# Searching crystals of space group Cccm for a given band gap

Which of 8 crystals of space group Cccm has a band gap of 0.739 eV, within 0.080 eV? I calculate the band gap with PBEsol in GPAW, one candidate at a time.

The table shows the volume per atom of the candidates, taken from earlier calculations.

<table>
<tr><th>candidate</th><th>volume per atom (Å³)</th></tr>
<tr><td>In3Ni2Au</td><td>18.558</td></tr>
<tr><td>Ga2CdS4</td><td>20.569</td></tr>
<tr><td>MgGa2S4</td><td>19.843</td></tr>
<tr><td>YSc2InN4</td><td>12.270</td></tr>
<tr><td>Zr2HfTiN4</td><td>11.101</td></tr>
<tr><td>ZnGa2S4</td><td>19.239</td></tr>
<tr><td>SrGa2S4</td><td>23.200</td></tr>
<tr><td>Sc2GeTe4</td><td>27.889</td></tr>
</table>

I choose the next candidate using a trend from earlier results: in crystals of space group Cccm, a larger volume per atom mostly comes with a larger band gap.

I start with SrGa2S4, whose band gap comes out as 2.576 eV.

Since the value is too high, I choose a crystal with a smaller volume per atom, namely YSc2InN4 at 12.270 Å³. Its result is 0.670 eV.

So this is the crystal the search was after, and I stop here.